Among 11 point defects in crystals that contain scandium, one with a maximum gap near the Fermi level of 0.25 eV is sought. The tolerance is 0.03 eV. Candidates are calculated one after the other with rev-vdW-DF2 in VASP 6.6.1.

Earlier calculations give the change in volume per atom of each candidate. The table lists them.

```
candidate    crystal structure                      defect  change in volume (%)
Sc2Ge2Te5                P-3m1  Ca-doped, cell of 36 atoms                 0.853
ScAlSe3                   P3m1  Sn-doped, cell of 35 atoms                 2.060
ScGeSbTe4                  R3m  Li-doped, cell of 28 atoms                −1.271
ScGeBiTe4                  R3m  Sb-doped, cell of 28 atoms                 1.615
Sc4GeTe7                 P-3m1  Sb-doped, cell of 36 atoms                −0.675
Sc2GeSb2Se7              P-3m1                     14.3% I                 3.792
ScSnSbTe4                  R3m   I-doped, cell of 28 atoms                 0.758
ScGe2SbSe5                P3m1                       5% Cl                 0.518
Sc2Ge2S5                 P-3m1  Ti-doped, cell of 36 atoms                −1.130
ScGe2SbTe5                P3m1  Hf-doped, cell of 36 atoms                −0.035
ScHO2                   Cmc2_1                       25% N                 5.975
```

Among point defects in crystals that contain scandium, a larger change in volume per atom mostly goes with a larger maximum gap near the Fermi level. Earlier results show this. The choice of candidate follows from it.

The search starts with ScGe2SbSe5 with 5% Cl. The result is 0.62 eV. That is too high. The next candidate has a smaller change in volume per atom. It is Sb-doped Sc4GeTe7, with a change in volume per atom of −0.675 %. It gives 0.24 eV. It matches the target of 0.25 eV. The search stops after two runs.